### A beginner's guide to choosing among crystals that contain zinc by shear modulus

We want to find, among 14 crystals that contain zinc, a crystal with a shear modulus of 18.66 GPa, allowing 1.00 GPa either way. The shear modulus is calculated for one candidate after another with SevenNet-l3i5 in SevenNet 0.13.0. From earlier calculations, we already know the formation energy of each candidate. They are listed here.

```
candidate    structure  formation energy (eV/atom)
Sc2ZnPbO6        P-6m2                      -2.120
Zn4TeSe3          P3m1                      -0.630
Na6ZnAl2          C2/m                       0.083
ZnPb5Se2S4        C2/m                      -0.505
MgZn13           Fm-3c                      -0.001
ZnCuO2          P4/mmm                      -0.652
ZnSn3O4          Pm-3m                      -0.834
MgZnAl4Se8       F-43m                      -0.879
ZnNiAgPd            Cm                      -0.084
MgZnHg3Te5          Cm                      -0.367
ZnHg5Te3Se3         Cm                      -0.231
SrZn2Ga2        P4/nmm                      -0.364
Zn2Pb2Se3S          Pm                      -0.573
MgZnCdSe3         P3m1                      -0.846
```

A useful pattern from earlier results: among crystals that contain zinc, a higher formation energy mostly comes with a lower shear modulus. We will use this as a guide.

We start with ZnHg5Te3Se3. The calculation gives 11.38 GPa. Since the value falls short, we look for a lower formation energy. Zn2Pb2Se3S has -0.573 eV/atom, and its result is 12.91 GPa. From a linear estimate through the last two points, the target lay near a formation energy of -1.858 eV/atom. The nearest candidate left was Sc2ZnPbO6, with -2.120 eV/atom. Its result was 23.38 GPa. To bring the value down toward the target, we try MgZnAl4Se8, with a higher formation energy of -0.879 eV/atom. The result is 26.84 GPa. The result for MgZnAl4Se8 moved away from the target, against the rule of thumb. So the formation energy is not all that counts, and we go on with the search. We are above the target, so we go to Zn4TeSe3, whose formation energy of -0.630 eV/atom is higher. This gives 18.46 GPa. This lies within the tolerance, so the search ends with this crystal.